Si (diamond): which share of Si replaced by Ge gives a shear modulus of 51 GPa, to within 1 GPa? Calculations with PET-OMAD-S in UPET should answer this. We are restricted to 0, 37.5, 62.5, 75 and 100 %. Any other setting cannot be run.

First run at 62.5 %: 44 GPa. Too low so far, and one run does not show which way to move. Second run at 75 %: 43 GPa. Since the last step went away from the target, the next run is at 37.5 %, on the other side. It gives 47 GPa. Moving on in the same direction to 0 %, since the last step fell short, gives 51 GPa. Inside the tolerance, so search finished. Total: four runs.